Biaxial strain in the (001) plane as a control on the in-plane stress of HfTi2SiO8 (C2/m)

My aim in this section is to find the biaxial strain in the (001) plane at which HfTi2SiO8 (C2/m) attains an in-plane stress of -3.81 GPa, to within 0.70 GPa. The calculations were done with PBE, using VASP. Calculations are available only at the following settings: -2, -1, +1 and +2 %.

I started the search at +2 %, where the value comes out as 7.05 GPa.

The search has so far produced a value that is too high. As more stretching needs more tensile stress, the setting to try next is -1 %. Its result is -3.62 GPa. I thus arrive at -1 %, where the value of -3.62 GPa satisfies the target of -3.81 GPa.